Target volume per atom of CaF2 (fluorite) by varying the biaxial strain in the (001) plane

Question: which biaxial strain in the (001) plane gives CaF2 (fluorite) a volume per atom of 14.081 Å³, to within 0.020 Å³? Runs with GPAW 26.7.0 at the PBE level settle it. The possible settings are -1, -0.5, 0, +0.5 and +1 %, and no others.

Starting at 0 %, we obtain 13.972 Å³. +1 % is run next, because the value is too low and stretching a crystal usually gives it more volume. It gives 14.181 Å³. A straight line through the last two runs reaches the target near +0.52 %. The nearest available setting, +0.5 %, gives 14.076 Å³. That matches 14.081 Å³ within tolerance, so the search stops here, after three runs.